Using HSE06 in VASP, we calculate the minimum direct gap of 13 crystals that contain silicon one by one until one reaches 7.129 eV, within 0.300 eV. The crystal structures were relaxed beforehand with LDA, a different method from the one used for the values here.

The following table gives the known mean atomic mass of every candidate.

```
candidate	mean atomic mass (u)
Si5Sn (C2/m)	43.2
Si4GeSn5 (Imm2)	77.9
Si3GeO8 (C2)	23.7
HfSiO4 (Cmmm)	45.1
SiC (wurtzite)	20.0
SiGe (zinc blende)	50.4
SiSn (Pmma)	73.4
SiO2 (P6_222)	20.0
Ge2SiN4 (Pm)	32.8
SiGe (wurtzite)	50.4
SiGe9 (I-4m2)	68.2
SiO2 (rutile)	20.0
Si3As4 (P-43m)	54.8
```

Within crystals that contain silicon, the minimum direct gap has mostly been smaller where the mean atomic mass is higher, according to earlier results. This rule, limited to crystals that contain silicon, steers the choice of candidates. First calculated is SiO2 (P6_222), and the result is 7.753 eV. Because this is too high, we try Si3GeO8, which has a higher mean atomic mass (23.7 u), and obtain 6.939 eV. That is within the tolerance of the target, and this crystal is the one we wanted.